For In6Bi2Sb3P (Cm), the mean nearest-neighbour distance should reach 2.761 Å, within 0.001 Å. The strain along [001] under uniaxial stress needed is found with r2SCAN in the unnamed plane-wave code. Calculations are available only at 0, +1, +2 and +3 %.

A first run at +1 % yields 2.765 Å. The value so far is too high. Since stretching a crystal usually moves its atoms apart, the next setting is 0 %, which gives 2.761 Å. That is close enough to 2.761 Å. The search needed two runs in all.